This entry seeks the thickness of a hydrogen-capped film with (110) faces at which C (diamond) has an ionisation energy of 3.00 eV. A deviation of 0.01 eV is accepted. The runs use PBEsol in GPAW with local orbitals. Only the settings 5, 10.1, 15.1 and 20.1 Å are available for runs.

A first calculation at 10.1 Å yields 3.08 eV. This is too high. One run does not show which way to go. A second run at 20.1 Å gives 2.97 eV.

Between 10.1 Å and 20.1 Å the value passes the target. The setting 15.1 Å is tried next. It yields 3.00 eV. The result matches the target of 3.00 eV within the tolerance. The search stops after three runs.